Here we search 10 crystals with the cubic Laves structure for one with a bulk modulus of 215.1 GPa, accepting a deviation of 7.0 GPa. The calculations, made one candidate at a time, use PBEsol in SIESTA.

We start from earlier calculations, which provide the mean nearest-neighbour distance of each candidate. The following table summarizes them.

```
candidate,mean nearest-neighbour distance (Å)
CsSb2,3.51
RbSb2,3.47
KSb2,3.43
NaAs2,3.01
TaZn2,2.61
HfW2,2.82
HfMo2,2.81
KSn2,3.38
HfNi2,2.55
NaSb2,3.36
```

It helps to know a trend seen in earlier results for crystals with the cubic Laves structure: a larger mean nearest-neighbour distance usually comes with a lower bulk modulus. We rely on this trend when picking candidates.

Our starting candidate is CsSb2, whose bulk modulus is found to be 33.0 GPa. The result lies below the target. We therefore turn to HfMo2, which has a smaller mean nearest-neighbour distance of 2.81 Å, and obtain 216.7 GPa. This meets the target: HfMo2 gives 216.7 GPa. The search required two runs.